Search over strain along [010] under uniaxial stress for a target transverse strain in K2NaGaP2 (Ibam)

At which strain along [010] under uniaxial stress does the transverse strain of K2NaGaP2 (Ibam) come to −0.558 %, within 0.070 %? The question was answered with PET-OMAD-S calculations carried out in UPET. Runs are available at -3, -1.5, +1.5 and +3 % and at no other settings, which means the setting in question can only be one of these.

The initial run is made at +3 % and gives −0.765 %. It is known that a crystal that is stretched in one direction usually shrinks across it. With the current value too low, this pointed the search toward +1.5 %, and the run there gave −0.401 %. Here the search stops short of success: the target −0.558 % lies between the results for +1.5 % and +3 %, with no setting in between, and neither result is within the tolerance. The closer one is +1.5 %, at −0.401 %, and linear interpolation suggests about +2.1 %.